One candidate at a time, the formation energy of 16 crystals of space group I-4 is calculated with r2SCAN in the unnamed plane-wave code until one comes to -0.993 eV/atom within 0.100 eV/atom.

For each candidate, the volume per atom from earlier calculations is as follows.

```
candidate,volume per atom (Å³)
In2CuAuS4,22.6
CaCdSn2P4,27.3
HfTiGe2O8,9.9
MgCdSn2P4,25.3
Li2CdSiSe4,24.3
SiGe4SnPb2,28.0
AlCu2BS4,16.2
MgCdPb2As4,29.6
Tl2CuAgTe4,33.3
Mg2GeSnAs4,26.1
MgCdPb2N4,16.1
NaGaSnS4,26.1
AlGaIn2N4,13.0
AgSnBO4,13.3
SrCaTiPtO6,11.8
ScBiO4,26.7
```

Earlier results for crystals of space group I-4 show that those with a larger volume per atom mostly have a higher formation energy, which guides the choice. A first calculation, for NaGaSnS4, gives -0.859 eV/atom. Too high, so the search moves to a smaller volume per atom and takes Li2CdSiSe4, with 24.3 Å³. The result is -0.967 eV/atom. At -0.967 eV/atom, Li2CdSiSe4 reaches the target of -0.993 eV/atom after two runs.